### Screening crystals that contain indium for a target Debye temperature

Task: find which of 11 crystals that contain indium has a Debye temperature of 121 K, within 10 K. The Debye temperature is calculated for one candidate at a time, with PET-OMat-S in UPET 0.3.1. The candidates and their mean nearest-neighbour distance, as found in earlier calculations, are as follows.

```
candidate,structure,mean nearest-neighbour distance (Å)
In3Au12Sb,Fmm2,2.948
MnAlInNi,P4/mmm,2.617
In2CuAuSn4,P-3m1,2.826
AlGaInAs3,P6_3mc,2.518
Y4InN5,Immm,2.420
AlIn2P3,I-4m2,2.485
Nb15In,Pm-3m,2.851
InCuSn,P3m1,2.725
Ga2InBAs4,P3m1,2.368
CaIn2Si2,P4mm,2.809
ScInCu,P6_3/mmc,2.775
```

In earlier results for crystals that contain indium, mean nearest-neighbour distance and Debye temperature mostly move in opposite directions. A larger mean nearest-neighbour distance points to a lower Debye temperature. The next candidate is picked on that basis.

Nb15In is calculated first and gives 192 K.

Too high. Next is a crystal with a larger mean nearest-neighbour distance: In3Au12Sb, at 2.948 Å. It gives 116 K.

This crystal fits the target 121 K. The search ends here, after two runs.